The aim was to find the biaxial strain in the (0001) plane that brings the volume per atom of Pt3Pb2TeS (R3m) to 24.246 Å³, within 0.040 Å³. I calculated it with PBE in VASP. My runs can be set up at -1.5, -0.75, 0, +0.75 and +1.5 % and nowhere else.

I started at -0.75 %, which gives 23.651 Å³.

So far the value is too low. Since stretching a crystal usually gives it more volume, I moved to 0 %, which gives 23.830 Å³.

The linear estimate from the last two runs is about +1.74 %. I used +1.5 %, the nearest setting available, and it gives 24.223 Å³.

That result lies close enough to the target of 24.246 Å³, and the search stops after three runs.